Which of 10 crystals that contain indium has a band gap of 1.6 eV, within 0.1 eV? We calculate the band gap for one candidate at a time with LDA in Quantum ESPRESSO. PBEsol was used for the relaxation that preceded these calculations.

The candidates and their known mean atomic mass are as follows.

| candidate | structure | mean atomic mass (u) |
|---|---|---|
| AlGaIn2S6 | P-6m2 | 51.9 |
| In2Ni6CuAu3 | Pmm2 | 103.0 |
| Ga2InN3 | P3m1 | 49.4 |
| Al2Ga2InN5 | Cm | 37.8 |
| ZnIn2O4 | spinel | 51.3 |
| In5BN6 | P3m1 | 55.7 |
| ScAlIn4N6 | P3m1 | 51.3 |
| GaInO3 | Cm | 46.5 |
| In8CdAu | C222 | 122.8 |
| AlGa6InN8 | Cm | 42.0 |

In crystals that contain indium, a higher mean atomic mass tends to come with a smaller band gap. Earlier results show this, and it steers the next pick.

The first candidate is ZnIn2O4. Its band gap comes out as 1.2 eV. The value is too low. Next comes Al2Ga2InN5, whose mean atomic mass is lower, at 37.8 u. It gives 1.7 eV. That matches the target of 1.6 eV. The search ends here.